**Searching crystals that contain zirconium for a target density**

The task is to find which of 11 crystals that contain zirconium has a density of 9.9 g/cm³, within 0.2 g/cm³. The density is calculated for one candidate at a time, with SevenNet-l3i5 in SevenNet.

The mean atomic mass needs no calculation here. The known values are listed below.

| candidate | mean atomic mass (u) |
|---|---|
| ZrSnO3 (R3m) | 51.6 |
| ZrTiH2 (Pm) | 35.3 |
| ZrHf2SnO8 (Cm) | 57.9 |
| RbLaZrHfO6 (Cm) | 59.0 |
| ZrHfN2 (P4/mmm) | 74.4 |
| ZrHfN2F2 (P-4m2) | 56.0 |
| Zr3Hf3Ti2O16 (C2) | 48.4 |
| ZrHf2TiN4 (P4mm) | 69.0 |
| ZrWC (P3m1) | 95.7 |
| Zr2HfTiO8 (C222) | 44.7 |
| ZrSnS4 (Pc) | 56.4 |

Among crystals that contain zirconium, a higher mean atomic mass mostly goes with a higher density. Earlier results show this. The choice of candidate follows from it. The search starts with ZrTiH2. The result is 5.0 g/cm³. Too low. The next pick is ZrHf2TiN4, whose mean atomic mass is higher, at 69.0 u. The result is 10.0 g/cm³. This is the crystal sought. The search is complete.